One candidate at a time, LAK calculations in VASP 6.6.1 give the effective hole mass of 9 crystals that contain selenium, with the aim of reaching 0.862 mₑ within 0.020 mₑ. The crystal structures had been relaxed with PBE+D3(BJ) before these calculations. For each candidate, the minimum direct gap is already known from earlier calculations and is given below.

```
candidate,structure,minimum direct gap (eV)
Mo2SeS3,P3m1,1.420
Ga4TeSeS2,P3m1,1.040
ZrSn3Se4S4,P3m1,1.513
TiSn3SeS7,P3m1,0.681
WMoSe2S2,P-6m2,1.295
In2SeS,P-3m1,1.339
P2Se3,P2_1/c,2.111
Hf3PtSe5S3,P3m1,1.331
Sn3Se2S4,P3m1,1.758
```

Since earlier results for crystals that contain selenium show a larger minimum direct gap mostly going with a larger effective hole mass, the minimum direct gap is used to guide the choice.

For the first candidate, TiSn3SeS7, the calculated effective hole mass is 0.247 mₑ.

This is below the target, and ZrSn3Se4S4 is chosen next for its larger minimum direct gap of 1.513 eV. It yields 0.318 mₑ.

With the value too low, a candidate with a larger minimum direct gap follows. P2Se3, whose minimum direct gap is 2.111 eV, gives 0.849 mₑ.

This matches the target of 0.862 mₑ, so the search stops with this crystal.